This search asks which pressure gives H5C9SClO (P-1) a lattice parameter c of 10.655 Å, to within 0.030 Å. Each step is an HSE06+D3 calculation in VASP. We can compute the crystal only at 0, 2, 4 and 8 GPa.

We start at 0 GPa and obtain 11.280 Å. The current value is too high. It is known that pressure usually shortens the lattice parameters, so the search shifts to 4 GPa and finds 10.847 Å. That step helped but fell short, and the next run goes further, to 8 GPa, yielding 10.672 Å. That meets the target of 10.655 Å within the tolerance, so no further runs are needed.